Search among crystals that contain zinc for a target volume per atom

Task: find which of 14 crystals that contain zinc has a volume per atom of 15.989 Å³, within 0.600 Å³. The volume per atom is calculated for one candidate at a time with rev-vdW-DF2 in VASP.

Candidates and their known mean atomic masses:

\begin{tabular}{lr}
\hline
candidate & mean atomic mass (u) \\
\hline
ZnGe2SnO5 (P3m1) & 45.48 \\
ZnNiSb (half-Heusler) & 81.94 \\
ZnCdSeS (R3m) & 72.21 \\
ZnGe2SnTe5 (P3m1) & 107.48 \\
ZnAu (CsCl type) & 131.18 \\
Zn4SnTeSe4 (R3m) & 82.37 \\
ZnCuSn2O4 (P4mm) & 53.79 \\
Zn2SeS (P3m1) & 60.45 \\
MnZnO2 (P4mm) & 38.08 \\
ZnS (rock salt) & 48.72 \\
TiZnO3 (R3c) & 32.25 \\
ZnGeSe (P3m1) & 72.33 \\
MgZn3I8 (P-3m1) & 102.97 \\
ZnPbSeS (P6\_3mc) & 95.90 \\
\hline
\end{tabular}

The choice of candidates follows a trend seen earlier for crystals that contain zinc. Where the mean atomic mass is higher, the volume per atom is mostly larger as well. First candidate: Zn4SnTeSe4. Calculated volume per atom: 25.902 Å³. This is too high, so a crystal with a lower mean atomic mass is next: MnZnO2, with 38.08 u. It gives 11.880 Å³. By a linear estimate the target corresponds to a mean atomic mass of about 51.06 u. The nearest remaining candidate, ZnS (48.72 u), gives 16.382 Å³. That matches the target of 15.989 Å³, so this crystal is the one sought. The search is complete after three runs.